We want the biaxial strain in the (0001) plane that brings the density of NbTe2 (CdI2 type) to 7.45 g/cm³, allowing 0.02 g/cm³ either way. Calculations with vdW-DF-C09 in SIESTA settle this. We can only run the calculation at -3, -1.5, 0, +1.5 and +3 %.

We start at 0 %, which gives 7.32 g/cm³. So far the result is too low. We know that stretching a crystal usually lowers its density, and that points the search toward -1.5 %. The run with -1.5 % gave 7.45 g/cm³. This is close enough to the target of 7.45 g/cm³, and the search ends after two runs.